The question here is which of 9 crystals of space group I-42m that contain oxygen has a shear modulus of 14.18 GPa, within 2.00 GPa. The shear modulus is calculated for one candidate at a time with PBEsol in the unnamed plane-wave code.

As a starting point, the workflow draws on earlier calculations of the formation energy, listed here for every candidate.

| candidate | formation energy (eV/atom) |
|---|---|
| Ta3NbGa4O16 | -2.4133 |
| Zr3GeO8 | -3.0833 |
| Cs3NbO8 | -1.4767 |
| Mn2AlAgO4 | -1.5238 |
| Zn2AlAgO4 | -1.6311 |
| TaNb3Ga4O16 | -2.3556 |
| KNa2AsO4 | -1.7535 |
| KLi2AsO4 | -1.8713 |
| Ba6AlGaO10 | -2.5116 |

For crystals of space group I-42m that contain oxygen, a higher formation energy has mostly been found together with a lower shear modulus in earlier results. The search uses this to decide which candidate to calculate next.

The search starts with KLi2AsO4, and the calculation gives 32.58 GPa.

This is too high, so the next candidate should have a higher formation energy. The choice is Mn2AlAgO4, whose formation energy is -1.5238 eV/atom, and it gives 14.75 GPa.

This crystal is therefore the one the search was looking for, and the search ends after two runs.